Task: find the thickness of a film with (111) faces that gives Ca2OsH6 (Fm-3m) a minimum direct gap of 4.591 eV, within 0.010 eV. The answer comes from PBE0@PBE calculations done in GPAW. The structures come from an earlier relaxation with PBEsol. Only 4.1, 8.3, 12.4 and 16.5 Å are possible as settings for the runs.

The first setting is 16.5 Å, and it gives 4.654 eV. The result of the first run, taken at an end of the available settings, is too high. This leaves the settings on one side only. With 12.4 Å, the calculation gives 4.646 eV. The target is still ahead in the same direction. The next run is at 4.1 Å. It gives 4.440 eV. The results at 4.1 Å and 12.4 Å bracket the target. The next run is at 8.3 Å, in between, and gives 4.590 eV. This is within tolerance: 4.590 eV at 8.3 Å. The search stops here, after four runs.